## The biaxial strain in the (0001) plane at which Hg2AsF (P-6m2) attains a specified mean nearest-neighbour distance

The mean nearest-neighbour distance of Hg2AsF (P-6m2) is to be brought to 2.6177 Å, within 0.0030 Å, by adjusting the biaxial strain in the (0001) plane. All runs use PBE in SIESTA. Calculations are available only at the following settings: -1.5, -0.75, 0, +0.75 and +1.5 %.

The first run, at 0 %, gives 2.6372 Å. At this stage the result is too high. It is known that stretching a crystal usually moves its atoms apart. The search therefore moves to −0.75 %, where the value is 2.6178 Å. This lies within the tolerance, and the search ends here.